Calculations with PBE in CP2K show at which thickness of a film with (100) faces the electron affinity of SiGeN2O (P2_1) comes to 4.00 eV, within 0.02 eV. Only the settings 4.8, 9.7, 14.5 and 19.3 Å are available for runs.

A first run at 4.8 Å gives 4.38 eV. The search started from an extreme setting. That run gave a value that was too high. All remaining settings therefore lie on one side. The next choice was 14.5 Å, which gave 4.04 eV. The last step went the right way but not far enough. So the next run is at 19.3 Å, further on. It gives 4.00 eV. This matches the target within the tolerance, so the search ends after three runs.